The question is which of 9 crystals that contain indium comes within 0.070 eV of a minimum direct gap of 0.878 eV. Calculations with PBEsol in GPAW check one candidate at a time. The geometries are those relaxed beforehand with r2SCAN.

Already known for each candidate is the mean atomic mass, listed here:

```
candidate,mean atomic mass (u)
Al2In3Sb5 (Imm2),100.7
InHO2 (Pmn2_1),37.0
Al3InP4 (Pm),40.0
AlGaIn2O6 (Cm),42.2
Al3InN4 (Pm),31.5
InAgI2 (I4/mcm),119.1
AlIn7P8 (P-42m),67.4
AlGaIn2As4 (P-42m),78.3
AlInP2 (R3m),50.9
```

The choice follows a trend seen in earlier results for crystals that contain indium. Those with a higher mean atomic mass mostly have a smaller minimum direct gap.

1. The first candidate is Al2In3Sb5, with a minimum direct gap of 0.206 eV.
2. The result falls short of the target. We move to a lower mean atomic mass and pick AlGaIn2As4 (78.3 u), which gives 0.228 eV.
3. The result stays under the target. The next candidate, AlInP2, has a lower mean atomic mass (50.9 u) and gives 1.490 eV.
4. A straight line through the last two results puts the target at a mean atomic mass of about 64.2 u. Of the remaining candidates, AlIn7P8 comes closest (67.4 u) and gives 0.791 eV.

The search ends without a match. The results so far and the search rule place the wanted crystal at a mean atomic mass between 50.9 u and 67.4 u, but no untried candidate falls in that range. The closest result is that of AlIn7P8, at 0.791 eV.